Here we want to know what share of Ge replaced by Ti brings the longitudinal speed of sound of Ge2N2O (Cmc2_1) to 6.9 km/s, within a tolerance of 0.1 km/s. Each step is a calculation with HSE06 using the unnamed plane-wave code. For this question, the allowed settings are 25, 50, 75 and 100 %. A run at any other setting is not possible.

The first calculation, at 50 %, gives 6.7 km/s. The value is too low. To learn which way to move, we need a second point, so we run at 25 % and get 6.4 km/s. Using a straight line through the two latest results, the estimate is about 67 %. The closest setting we can use is 75 %, and it yields 6.9 km/s. Here the result matches the target of 6.9 km/s within the tolerance, and the search ends.